# Matching a desired formation energy across crystals that contain molybdenum

We sought which of 14 crystals that contain molybdenum has a formation energy of -0.575 eV/atom, within 0.030 eV/atom, calculating the formation energy one candidate at a time with MACE-MPA-0+D3(BJ) in MACE 0.3.16.

Earlier calculations provide the volume per atom for every candidate, as summarized below.

| candidate | volume per atom (Å³) |
|---|---|
| MoS2 (R3m) | 17.51 |
| W3MoTe8 (Pmm2) | 24.71 |
| MoTeS (Cm) | 21.57 |
| Mo3SeS5 (Cm) | 17.98 |
| Mo3Te2S4 (Cm) | 19.49 |
| Mo2TeS3 (P-6m2) | 19.05 |
| W3MoTeSe3S4 (Pm) | 19.65 |
| WMoTeSe3 (P2/m) | 21.70 |
| Mo4Te6SeS (Pm) | 23.20 |
| W2MoSe3S3 (Cm) | 19.02 |
| WMo3Se4S4 (Cm) | 19.03 |
| WMoTe4 (Cm) | 24.88 |
| MoTeSe (R3m) | 22.11 |
| W2Mo2SeS7 (Cm) | 18.23 |

For crystals that contain molybdenum, earlier results indicate that the formation energy is mostly higher where the volume per atom is larger. We use this to guide the choice. For the first candidate, WMo3Se4S4, the calculation gives -0.815 eV/atom. With the result below the target, we turned to MoTeS, whose volume per atom of 21.57 Å³ is larger, and found -0.580 eV/atom. As this value agrees with -0.575 eV/atom within the tolerance, this is the crystal sought, and the search ends here.